**The minimum direct gap of crystals of space group P3m1 that contain selenium: a search for a set value**

Here we have 9 crystals of space group P3m1 that contain selenium. We want one whose minimum direct gap is 0.582 eV, give or take 0.060 eV. The runs use r2SCAN in VASP, one candidate at a time. The table gives the known mean atomic mass of each candidate.

| candidate | mean atomic mass (u) |
|---|---|
| SnPb5TeSe5 | 139.8 |
| MgCd7Se2S6 | 72.6 |
| MgZn8CdSe10 | 72.5 |
| MgBeSe2 | 47.8 |
| MgCd3TeSe3 | 90.8 |
| Mg3HgSeS3 | 56.1 |
| ZnCd3Se2S2 | 78.1 |
| Zn3Cd3SeS5 | 64.4 |
| Mg3ZnSe2S2 | 45.0 |

Earlier results hold a useful hint for crystals of space group P3m1 that contain selenium. Those with a higher mean atomic mass tend to have a smaller minimum direct gap. So the mean atomic mass guides the search.

The first candidate is Zn3Cd3SeS5. Its minimum direct gap comes out as 1.682 eV. The result is too high. A crystal with a higher mean atomic mass should help. We choose MgCd3TeSe3, at 90.8 u, and get 1.176 eV. The value is above the target. Next comes SnPb5TeSe5, whose mean atomic mass is higher at 139.8 u. The result is 0.546 eV. This crystal meets the target of 0.582 eV. The search ends after three runs.